The share of Co replaced by Ru is varied until the volume per atom of LuCo3B2 (P6/mmm), calculated with PBE in SIESTA 5.4.2, lies within 0.10 Å³ of 11.07 Å³. Calculations are available only at 0, 16.7, 50, 83.3 and 100 %.

Starting at 83.3 %, the value is 12.73 Å³.

A second run is needed to find the direction, as the value is too high. At 16.7 % it gives 11.12 Å³.

This meets the target of 11.07 Å³ within the tolerance after two runs.